This search seeks the strain along [0001] under uniaxial stress at which the uniaxial stress of Si5Ge (P3m1) equals −3.373 GPa within 0.300 GPa, computed with PBE in GPAW 26.7.0. Calculations are available only at -2, -1, +1 and +2 %.

Starting at +1 % gives 1.670 GPa. The result so far is too high. Given that more stretching needs more tensile stress, −1 % is run next and yields −1.705 GPa. A straight line through the last two runs reaches the target at about −2.0 %. The nearest available setting, −2 %, gives −3.442 GPa. The result lies within tolerance, so the search stops after three runs.